At what biaxial strain in the (11-20) plane does ZnSnO3 (R3c) reach a static permittivity of 17.15, to within 0.10? To find out, we run r2SCAN calculations in the unnamed plane-wave code at several settings. You can choose from 0, +1, +2 and +3 %. Other settings cannot be run.

The first run, at +3 %, gives 18.02.

With the first run at the end of the range already too high, every remaining candidate lies on one side. The workflow picks +1 % and obtains 16.42.

A linear estimate from the last two runs suggests +1.9 %. The nearest setting on offer is +2 %, and it gives 17.16.

This is within the tolerance of the target, so the search stops here.

For reference, here are all of the runs from this section in the order they were made.

```
strain (%)  static relative permittivity
3                                  18.02
1                                  16.42
2                                  17.16
```